**Screening crystals of space group R-3m for a chosen maximum zone-centre phonon frequency without LO shift**

Which of these 15 crystals of space group R-3m has a maximum zone-centre phonon frequency without LO shift of 673.90 cm⁻¹, within 20.00 cm⁻¹? We calculate the maximum zone-centre phonon frequency without LO shift one candidate at a time with optB88-vdW in CP2K.

Earlier calculations give the volume per atom of each candidate. The table below lists them.

| candidate | volume per atom (Å³) |
|---|---|
| CoPtO2 | 10.6 |
| SnS2 | 23.7 |
| In2Te3 | 32.5 |
| As2Te2Se | 28.1 |
| Ca2PCl | 25.4 |
| AlIn | 23.3 |
| LiCoO2 | 8.2 |
| AlCuO2 | 10.2 |
| CsBiS2 | 31.3 |
| CaCN2 | 14.6 |
| CdCl2 | 25.2 |
| LiAlS2 | 16.0 |
| SrHg2As2 | 28.4 |
| LaTlTe2 | 38.7 |
| CuScO2 | 13.0 |

We can use what is known for crystals of space group R-3m. In earlier results, those with a larger volume per atom mostly had a lower maximum zone-centre phonon frequency without LO shift, so that is how we pick.

The first candidate is As2Te2Se, and its maximum zone-centre phonon frequency without LO shift comes out as 211.45 cm⁻¹. Too low. We move to a smaller volume per atom and take LiAlS2, with 16.0 Å³, which gives 474.01 cm⁻¹. Too low, which points to a smaller volume per atom. CoPtO2, at 10.6 Å³, gives 700.51 cm⁻¹. Too high. We move to a larger volume per atom and take CuScO2, with 13.0 Å³, which gives 677.70 cm⁻¹. That matches the target 673.90 cm⁻¹ within the tolerance, so this is the crystal we wanted.